The task is to find, among 14 crystals that contain tantalum, one with a minimum direct gap of 2.77 eV, give or take 0.10 eV. Candidates are calculated one by one with PW91 in SIESTA.

Here are the candidates alongside their formation energy, as found in earlier calculations.

```
candidate	structure	formation energy (eV/atom)
TaNbAg2O6	R3	-2.029
TaVO5	Pmc2_1	-2.608
LaTaPb2O6	R-3	-2.488
Y2TaNbO8	C2	-3.432
Sr2ScTaO6	P4/mmm	-3.302
LaMg2TaO6	R-3	-3.086
Sr3LiTaO6	R-3c	-3.096
TaVO5	Pm	-2.587
LuTaO4	P2_1	-3.365
TaNbN2	Imm2	-1.377
KTaO3	Cmcm	-2.596
Na2TaNbO6	R3	-2.698
TaAgO3	Cmcm	-1.988
LiTaO3	Cmcm	-2.665
```

The choice is guided by what earlier results show for crystals that contain tantalum: those with a higher formation energy mostly have a smaller minimum direct gap.

1. First up is TaNbAg2O6: its minimum direct gap comes out at 1.94 eV.
2. Since the value is below the target, a crystal with a lower formation energy comes next. LaTaPb2O6, whose formation energy is -2.488 eV/atom, yields 2.75 eV.

This crystal is the one the search set out to find.